The aim is to find the thickness of a hydrogen-capped film with (11-20) faces at which the electron affinity of SiGe3 (R3m) equals 3.508 eV to within 0.010 eV. I use LDA calculations carried out with GPAW. Only the settings 5.9, 7.9, 9.8 and 11.8 Å could be computed, so the answer has to be chosen from among them.

At 5.9 Å, the first calculation yields 3.412 eV. I began at an extreme of the setting range and obtained a value below the target. That left settings on one side only, and I continued with 9.8 Å, which yielded 3.656 eV.

The runs at 5.9 Å and 9.8 Å enclose the target. A run at 7.9 Å in between yields 3.506 eV. The result agrees with 3.508 eV within the tolerance, which concluded the search. In total I made three runs.